The task is to find the biaxial strain in the (100) plane at which BaSrTi2O6 (Pm) has an in-plane stress of -4.25 GPa, to within 0.40 GPa. Calculations with PBEsol, run in VASP, are used for this. The setting can take only the values -1.6, -0.8, +0.8 and +1.6 %, and each run uses one of these.

Starting at +0.8 %, the calculation gives 1.56 GPa.
So far the value is too high. It is known that more stretching needs more tensile stress. The search therefore moves to -1.6 %, with the result -4.10 GPa.
The target is reached within the tolerance after two runs, and the search ends here.